We look for the biaxial strain in the (001) plane that brings the in-plane stress of GeSn2C (P-4m2) to 2.2 GPa, within 0.2 GPa, calculating each setting with PET-OMat-S in UPET. Only the settings -2, -1, +1 and +2 % are available, so the search is limited to these values.

At -2 %, the first result is -1.8 GPa. Our value is too low, and more stretching needs more tensile stress. The search therefore moves to +1 %, where we get 1.1 GPa. Following a straight line through the two latest results, the target should lie near +2.1 %. The run at +2 %, the nearest setting, gives 2.1 GPa. This is within the tolerance, so the search ends here.